The question here is which of 12 crystals of space group Pm has a mean nearest-neighbour distance of 2.0486 Å, to within 0.0400 Å. I calculated the mean nearest-neighbour distance of the candidates one after another with MACE-MPA-0, using MACE. For all candidates the mean atomic mass is available beforehand. I list it in the following table.

```
candidate      mean atomic mass (u)
MnCo2Pd5                      88.11
ZrSi5N8                       24.55
In4Ag3Sn                     112.70
TaNbCN                        74.97
NaLiHf4Bi2O12                 67.69
Zn3Ag3GeSn                    88.89
Ga4Sb2AsP                     78.54
Ca4SeS3O12                    26.37
AlGaPN                        35.42
Ti7PdSi8                      41.64
Ti4PtSi3                      58.85
ZrTi3Si4                      43.40
```

Within crystals of space group Pm, earlier calculations show that the mean nearest-neighbour distance mostly rises together with the mean atomic mass, such that a higher mean atomic mass means a larger mean nearest-neighbour distance. The search followed this trend.

1. I started the search with TaNbCN, whose mean nearest-neighbour distance came out as 2.2392 Å.
2. The value exceeds the target. I therefore chose a candidate with a lower mean atomic mass, namely Ti4PtSi3 (58.85 u), and obtained 2.4981 Å.
3. With Ti4PtSi3, the value went the wrong way, despite the rule of thumb. I conclude that the mean atomic mass is not all that counts, and I continued with the remaining candidates. Since the result is above the target, the next candidate was ZrSi5N8, with a lower mean atomic mass of 24.55 u. This gave 1.7592 Å.
4. A linear estimate from the last two results places the target near a mean atomic mass of 37.98 u. The nearest remaining candidate is AlGaPN, with 35.42 u, which gave 2.0573 Å.

This matches the target of 2.0486 Å within the tolerance, so the search ended here after four runs.